The strain along [110] under uniaxial stress at which ScPO4 (I4_1/amd) reaches the wanted uniaxial stress

The uniaxial stress of ScPO4 (I4_1/amd) should come to −0.909 GPa, within 0.200 GPa. I searched for the strain along [110] under uniaxial stress that does this, using PET-MAD-S 1.6 in UPET 0.3.1. The calculations can only be done at -1.5, -0.75, +0.75 and +1.5 %, so those are the values to pick from.

I began with a run at +1.5 %. It came out at 1.655 GPa.

We are too high at this point. It is known that more stretching needs more tensile stress. That points to +0.75 %, which gives 0.849 GPa.

Drawing a straight line through the last two points gives about −0.89 %. The closest I could run was −0.75 %, which gave −0.806 GPa.

This lies within the tolerance of the target. The search took three runs.